Adjusting strain along [110] under uniaxial stress to reach a target uniaxial stress in GeO2 (rutile)

At which strain along [110] under uniaxial stress does GeO2 (rutile) have a uniaxial stress of 4.1 GPa, to within 0.9 GPa? Calculations with LDA in the unnamed code are used to answer this. We can run the calculations at -2, -1, +1 and +2 %, and at no other settings.

Starting at -1 %, the calculation gives -4.7 GPa.

At present the value is too low. Physics tells us that more stretching needs more tensile stress, so +1 % comes next. Its result is 4.4 GPa. Here the result falls within the tolerance around the target 4.1 GPa, and the search ends.